# How the biaxial strain in the (001) plane controls the in-plane stress of KLaTi2O6 (Amm2)

The task is to find the biaxial strain in the (001) plane that brings the in-plane stress of KLaTi2O6 (Amm2) to -3.7 GPa, within 0.7 GPa. Each run is a calculation with PET-MAD-S 1.6 in UPET. Calculations are available only at the following settings: -2, -1, +1 and +2 %.

We begin at -2 %. The result is -7.8 GPa.

The current value is too low. We recall that more stretching needs more tensile stress. This points to +1 % as the next setting, and the calculation gives 3.4 GPa.

Drawing a straight line through the last two points, we expect the target near -0.9 %. The run at -1 %, the nearest setting, gives -3.7 GPa.

That value falls within the tolerance, and the search stops here.

The following table summarises the runs. The order is that in which they were carried out.

```
strain (%)  in-plane stress (GPa)
-2                           -7.8
1                             3.4
-1                           -3.7
```